To find the pressure that gives LiCoO2 (R-3m) a lattice parameter a of 2.8356 Å within 0.0010 Å, I ran a series of PBE+U calculations with SIESTA 5.4.2. I could run the calculations only at the following settings: 0, 1.5, 3 and 6 GPa.

My first calculation was made at 6 GPa and gave 2.8152 Å.

The last result was too low, and because pressure usually shortens the lattice parameters, the following run used 1.5 GPa. It returned 2.8354 Å. This is within the tolerance, so the search ended there after two runs.